Which of 9 crystals of space group I-4m2 has an effective hole mass of 0.207 mₑ, within 0.010 mₑ? We calculate the effective hole mass for one candidate at a time, with PBE+D3(BJ) in CP2K. Earlier calculations give the minimum direct gap of each candidate. The table below lists them.

| candidate | minimum direct gap (eV) |
|---|---|
| Cd5TeSe2S2 | 0.5 |
| Al5Sb3As2 | 0.9 |
| Ga2InB2N5 | 1.6 |
| AlIn2P3 | 1.3 |
| Al2GaAs3 | 1.3 |
| AlGa2P3 | 1.8 |
| Al2GaAsP2 | 1.7 |
| Mg5TeSe2S2 | 2.0 |
| Ga2InN3 | 0.6 |

For crystals of space group I-4m2, earlier results link minimum direct gap and effective hole mass. Where the minimum direct gap is larger, the effective hole mass is mostly larger too. This helps us pick candidates.

We start with Ga2InN3. The result is 0.186 mₑ.

Too low. We need a larger minimum direct gap, so we take Al5Sb3As2 (0.9 eV). It gives 0.194 mₑ.

This lies below the target. So we move to a larger minimum direct gap. AlIn2P3 has 1.3 eV and gives 0.211 mₑ.

So this is the crystal we were looking for.